The share of Si replaced by Ge at which Si (I4/mmm) reaches a given lattice parameter c

At what share of Si replaced by Ge does the lattice parameter c of Si (I4/mmm) come to 3.96 Å, within 0.01 Å? This is answered by calculations with CHGNet 0.3.0, carried out in the chgnet package. The data set contains runs for 0, 37.5, 62.5, 87.5 and 100 %, and for no other settings.

Starting at 87.5 %, the calculation gives 4.16 Å. Since the value is too high and the direction is not yet known, a second run is made at 100 %. The result is 4.19 Å. Following a straight line through the two most recent runs, the target would be met at roughly 4 %. At 0 %, the nearest setting, the result is 3.95 Å. This meets the target of 3.96 Å within the tolerance. The search took three runs in total.